Which of 12 crystals that contain gallium has a static permittivity of 12.2, to within 0.1? The static permittivity is calculated for one candidate at a time, with PBEsol in Quantum ESPRESSO.

From previous calculations we already know the band gap of each candidate. These values are collected in the following table.

| candidate | band gap (eV) |
|---|---|
| ScAl2GaN4 (P-42m) | 2.959 |
| Al5GaN6 (P31m) | 3.684 |
| Ga2O3 (P3_121) | 1.684 |
| YAl2GaN4 (P-42m) | 1.830 |
| Al5GaAs6 (Pmm2) | 1.315 |
| Al2Ga3InN6 (P-4m2) | 1.468 |
| AlGaF6 (R-3) | 6.080 |
| ScAlGa2N4 (P-42m) | 2.527 |
| AlGa3P4 (Pmm2) | 1.468 |
| Al2Ga3InN6 (P31m) | 2.100 |
| Ga3AlN4 (Amm2) | 2.217 |
| GaAlN2 (Pmn2_1) | 2.887 |

For crystals that contain gallium, previous calculations suggest that as the band gap rises, the static permittivity tends to fall. We choose the next candidate on that basis. We start with Al2Ga3InN6 (P31m). Its static permittivity is calculated to be 10.4. The value lies below the target, and the next choice is therefore Al2Ga3InN6 (P-4m2), with a smaller band gap of 1.468 eV. Its result is 10.5. This is too low, so the next candidate should have a smaller band gap: Al5GaAs6, with 1.315 eV. It gives 12.2. This is the crystal we were looking for, so the search stops here.